# On the biaxial strain in its plane required for a prescribed mean nearest-neighbour distance of In2Te3 (single layer)

This section determines the biaxial strain in its plane at which the mean nearest-neighbour distance of In2Te3 (single layer) equals 2.8955 Å to within 0.0020 Å, using PBEsol calculations in GPAW 26.7.0. The available runs are restricted to -2, -1, 0, +1 and +2 %, and no intermediate settings can be computed.

The search begins at 0 %, where the value is 2.9045 Å. The current value is too high. It is known that stretching a crystal usually moves its atoms apart. The search therefore moves to −1 %, which yields 2.8952 Å. Since this is within the tolerance, the search terminates here, having required two runs.